Finding a crystal with a chosen Debye temperature among crystals of space group I-4

This search covers 15 crystals of space group I-4. The goal is a Debye temperature of 242 K, within 10 K. Candidates are calculated one at a time with r2SCAN in the unnamed code. Previous calculations provide the mean nearest-neighbour distance for all candidates. They are listed in the following table.

```
candidate    mean nearest-neighbour distance (Å)
ScSbO4                                    1.8760
BaSrTiSnO6                                2.1418
In5AsP4                                   2.5659
ZnAl2Se4                                  2.4099
MgGa2Se4                                  2.4431
ZnAlGaSe4                                 2.4150
GaPO4                                     1.5823
ZnAlGaSiAs4                               2.3994
BeSeO4                                    1.6275
BeSO4                                     1.4972
MnGaInTe4                                 2.6836
Ga2CuAgSe4                                2.4508
Cd2SiGeAs4                                2.4464
MgGa2Te4                                  2.6629
ZnAg2SnS4                                 2.4024
```

For crystals of space group I-4, earlier results link two properties. A larger mean nearest-neighbour distance mostly comes with a lower Debye temperature. We pick candidates with this in mind. The first calculation is for MnGaInTe4. It gives 177 K. We are below the target. Next is Ga2CuAgSe4, with a smaller mean nearest-neighbour distance of 2.4508 Å. Its result is 243 K. Ga2CuAgSe4 meets the target with 243 K. The search took two runs.